The question is which of 11 films that contain oxygen comes within 0.1 eV of an ionisation energy of 7.5 eV. Calculations with r2SCAN in the unnamed plane-wave code check one candidate at a time.

The band gap of each candidate is known from earlier calculations and appears below.

<table>
<tr><th>candidate</th><th>crystal structure</th><th>film</th><th>band gap (eV)</th></tr>
<tr><td>ZnGeO3(11-20)</td><td>R-3</td><td>5.0 Å</td><td>2.65</td></tr>
<tr><td>GaBiO3(001)</td><td>Pcca</td><td>9.9 Å</td><td>2.19</td></tr>
<tr><td>V2Mn2O7(010)</td><td>C2/m</td><td>12.8 Å</td><td>0.66</td></tr>
<tr><td>ZnAlNO(100)</td><td>Pca2_1</td><td>11.0 Å</td><td>2.17</td></tr>
<tr><td>ZrHfO4(001)</td><td>P-42_1m</td><td>6.4 Å</td><td>4.55</td></tr>
<tr><td>HfO2(001)</td><td>P2_1/c</td><td>10.6 Å</td><td>4.71</td></tr>
<tr><td>TiZnO3(10-11)</td><td>R-3</td><td>4.2 Å</td><td>3.35</td></tr>
<tr><td>Ba3ZnN2O(110)</td><td>P4/mmm</td><td>14.4 Å</td><td>0.62</td></tr>
<tr><td>Li2O(311)</td><td>antifluorite</td><td>18.0 Å</td><td>3.12</td></tr>
<tr><td>CuScO2(11-20)</td><td>–</td><td>10 Å, Sc at the surface</td><td>2.60</td></tr>
<tr><td>Pb3O4(100)</td><td>Pbam</td><td>17.0 Å</td><td>1.53</td></tr>
</table>

The choice follows a trend seen in earlier results for films that contain oxygen. Those with a larger band gap mostly have a higher ionisation energy. We start with ZrHfO4(001). Its ionisation energy comes out as 6.6 eV. The result stays under the target. The next candidate, HfO2(001), has a larger band gap (4.71 eV) and gives 7.5 eV. That is within the tolerance, so this crystal is the one sought. The search stops here.